## Selecting from films that contain cadmium by net spin moment per atom

We search 11 films that contain cadmium for one with a net spin moment per atom of 0.825 μB to within 0.020 μB. Candidates are calculated one after another using PBEsol in GPAW 26.7.0. Earlier calculations provide the density of states near the Fermi level for every candidate. These values are collected below.

| candidate | crystal structure | film | DOS within 0.2 eV of the Fermi level (states/eV per atom) |
|---|---|---|---|
| CdCu2O3(001) | – | 7 Å, Cu at the surface | 0.83 |
| MnCdSeS(11-20) | R3m | 7.6 Å | 0.19 |
| MnCdCoSi(110) | P4mm | 3.9 Å | 1.12 |
| CrCdTe2(010) | R3m | 6.7 Å | 0.39 |
| Mn3Cd2Te5(110) | – | 10 Å, Cd at the surface | 0.55 |
| Mn2CdSi(110) | P4/mmm | 7.7 Å | 0.73 |
| MnCdTe2(11-20) | P-3m1 | 6.2 Å | 0.43 |
| CrCdSe2(11-20) | R3m | 8.3 Å | 0.24 |
| Mn2CdO3(001) | – | 7 Å, Mn at the surface | 0.08 |
| MnAlCdCu(110) | P4mm | 4.0 Å | 0.80 |
| Mn3Cd2S5(001) | – | 12 Å, Cd at the surface | 0.43 |

For films that contain cadmium, earlier results indicate that the net spin moment per atom is mostly smaller when the density of states near the Fermi level is higher. The search makes use of this. The first candidate is Mn2CdO3(001), with a net spin moment per atom of 1.667 μB. The result lies above the target. Moving to a higher density of states near the Fermi level, we calculate MnAlCdCu(110) (density of states near the Fermi level 0.80 states/eV per atom) and find 0.814 μB. This crystal is therefore the one that was sought, and the search ends after two runs.